The task is to find the biaxial strain in the (0001) plane that brings the minimum direct gap of WMoSeS3 (P3m1) to 1.60 eV, within 0.02 eV. Each run is a PBE+D3(BJ) calculation in the unnamed code. Runs are available only at -1, 0, +1 and +2 %.

We begin at +1 %. The result is 1.48 eV. The value lies below the target. One point does not fix the direction. So we try 0 % next, which gives 1.61 eV. The target was 1.60 eV. This result lies within the tolerance, so we stop after two runs. Interpolation gives about +0.08 % as the setting for exactly 1.60 eV.